Which of 9 crystals that contain aluminium has a shear modulus of 56.60 GPa? A deviation of up to 3.00 GPa is accepted. The shear modulus is computed with PBEsol in VASP, for one crystal after another.

Earlier calculations give the formation energy for every candidate. They are listed below.

| candidate | structure | formation energy (eV/atom) |
|---|---|---|
| Al3AsP2 | I-4m2 | -0.522 |
| InAlSb2 | R3m | -0.080 |
| YSc2AlN4 | Cm | -1.736 |
| AlB4As2P3 | R3m | -0.149 |
| Al3InN4 | Cm | -1.074 |
| ScAlIn2N4 | P3m1 | -0.747 |
| AlInO3 | R-3 | -2.362 |
| Al3As2N | Cmc2_1 | -0.674 |
| Y2ScAlN4 | R3m | -1.660 |

The choice of candidates is guided by earlier results for crystals that contain aluminium. In these, the shear modulus is mostly lower when the formation energy is higher.

Al3As2N is calculated first. It gives 50.45 GPa. The value falls short of the target. A crystal with a lower formation energy is chosen next: ScAlIn2N4, at -0.747 eV/atom. It gives 56.84 GPa. The sought crystal has been found. No further candidates are checked.